# Picking one of the crystals that contain tellurium by its effective hole mass

Which of these 8 crystals that contain tellurium has an effective hole mass of 0.19 mₑ, within 0.01 mₑ? To find out, I calculate the effective hole mass for one candidate at a time with WC in SIESTA.

Earlier calculations give the minimum direct gap for every candidate, as follows:

\begin{tabular}{lrr}
\hline
candidate & structure & minimum direct gap (eV) \\
\hline
Ga2HgTe4 & I-4 & 0.74 \\
Cd4TeSe3 & Cm & 0.36 \\
MgZnCdTe3 & P3m1 & 1.12 \\
MgZn5Te3Se3 & P3m1 & 0.62 \\
MgCd2HgTe4 & Cm & 0.76 \\
MgZnTeSe & Pmm2 & 1.31 \\
CdSnTeSe & R3m & 0.90 \\
ZnBeTeSe & P3m1 & 1.39 \\
\hline
\end{tabular}

What helps here is that, for crystals that contain tellurium, earlier results show a larger minimum direct gap mostly going with a larger effective hole mass. I picked candidates on that basis.

First came Ga2HgTe4. Its effective hole mass came out at 0.15 mₑ. Too low, so the search moved to a larger minimum direct gap. The next candidate, MgCd2HgTe4 with 0.76 eV, gave 0.17 mₑ. That is too low, so the next candidate has a larger minimum direct gap: CdSnTeSe, with 0.90 eV. It gave 0.31 mₑ. After three runs, the search has come up empty. Going by the results so far and the rule we used to steer it, the crystal we want should have a minimum direct gap between 0.76 eV and 0.90 eV, but none of the remaining candidates falls in that range. The closest we got was MgCd2HgTe4, at 0.17 mₑ.